A search among crystals of space group I-42m for a chosen band gap

Among 13 crystals of space group I-42m, one was sought whose band gap came to 4.379 eV, to within 0.100 eV. The candidates were calculated one by one with PBE, using CP2K 2026.2. The crystal structures had been relaxed beforehand with PBEsol.

Before the search, the mean atomic mass of every candidate was available. These values are listed in the table that follows.

```
candidate   mean atomic mass (u)
HfTiSn2O8                   49.3
ZnAu2GeS4                   82.5
SrTi2PbO6                   48.7
TiAg4S4                     67.5
NaAg2PS4                    49.7
LaYAl2O6                    37.8
CaLi2GeO4                   23.8
MnCu2SnS4                   53.6
SrZr2PbO6                   57.3
Mo3P                        79.7
Tl2FeGeTe4                 131.0
SrCaTa2O6                   58.6
Zn2InAgSe4                  83.7
```

Earlier results for crystals of space group I-42m had shown that those with a higher mean atomic mass mostly had a smaller band gap, and this guided the choice.

1. The first crystal calculated was HfTiSn2O8. Its band gap came out at 2.341 eV.
2. The result fell short of the target, and a candidate with a lower mean atomic mass was chosen, CaLi2GeO4 at 23.8 u. This gave 4.344 eV.

This crystal was therefore the one sought, and the search ended after two runs.